### Pressure required for a target minimum direct gap in GaB3As2N2 (Pmm2)

The aim is to find the pressure at which GaB3As2N2 (Pmm2) has a minimum direct gap of 0.75 eV, to within 0.02 eV. Calculations were performed with rVV10 using the unnamed code. The search is restricted to the computed settings, namely 0, 2, 4 and 6 GPa.

The search begins at 0 GPa, where the result is 1.09 eV. The search began at the end of the range of settings. That result exceeded the target, which leaves settings in only one direction. Accordingly, 4 GPa followed, with a result of 0.85 eV.

On a straight line through the last two results, the target lies at approximately 5.7 GPa. At 6 GPa, the closest available setting, the value is 0.74 eV. The result is close enough to 0.75 eV, so no further runs are needed. The search took three runs.

The table below summarises the runs described above, listed in the sequence in which they were made.

| pressure (GPa) | minimum direct gap (eV) |
|---|---|
| 0 | 1.09 |
| 4 | 0.85 |
| 6 | 0.74 |